For AlB2AsP2 (P3m1), we look for the strain along [0001] under uniaxial stress that brings the density to 3.28 g/cm³, within 0.01 g/cm³. The runs are done with PBE in GPAW. Runs can only be done at -1.2, 0, +1.2 and +2.4 %. Nothing in between is available.

At 0 %, the first calculation yields 3.34 g/cm³. So far the result is too high. It is known that stretching a crystal usually lowers its density. This points to +1.2 % as the next setting, and it gives 3.31 g/cm³.

A straight line through the two latest runs crosses the target at about +2.4 %. The run at +2.4 %, nearest to this, gives 3.28 g/cm³. This lies within the tolerance, and the search ends.